**A target net spin moment per atom among films with (010) faces**

This workflow searches 13 films with (010) faces for one whose net spin moment per atom equals 2.565 μB to within 0.100 μB, calculating candidates one after another with r2SCAN in the unnamed code. The structures used here were relaxed beforehand with PBE, a separate method from the one used for the properties.

For each candidate, the density of states near the Fermi level is known from previous calculations. The values are as follows.

| candidate | crystal structure | film | DOS within 0.2 eV of the Fermi level (states/eV per atom) |
|---|---|---|---|
| Mg3Zn4Cu2O9(010) | – | 15 Å, Cu at the surface | 0.1 |
| Al6CoIr5(010) | Cmmm | 19.1 Å | 0.2 |
| Fe3CoNiPt(010) | Amm2 | 7.4 Å | 0.9 |
| MnCuAs(010) | Pnma | 7.4 Å | 0.6 |
| Na2CoRuO4(010) | C2/m | 7.6 Å | 0.2 |
| CaEuSb4(010) | – | 9 Å, Eu at the surface | 0.6 |
| Fe6CoCu(010) | – | 8 Å, Cu at the surface | 0.6 |
| TiRuO4(010) | Cmmm | 13.3 Å | 0.3 |
| TiNi4Si2Ge(010) | – | 12 Å, Ti at the surface | 0.5 |
| MnFe2Co(010) | Imm2 | 8.1 Å | 0.8 |
| Fe3Co(010) | Cmmm | 6.0 Å | 0.7 |
| VNi2Pd2Si2Ge(010) | – | 12 Å, V at the surface | 0.5 |
| Fe2CoPt(010) | Immm | 8.5 Å | 0.7 |

In earlier results for films with (010) faces, crystals whose density of states near the Fermi level is higher mostly have a net spin moment per atom that is larger, which serves as a guide for the selection.

Starting the search, Mg3Zn4Cu2O9(010) is calculated first and gives 0.111 μB. Since the result lies below the target, a crystal with a higher density of states near the Fermi level is taken next: Fe3Co(010), at 0.7 states/eV per atom, which gives 2.562 μB. The result matches the target of 2.565 μB within the tolerance, so the search stops with this crystal.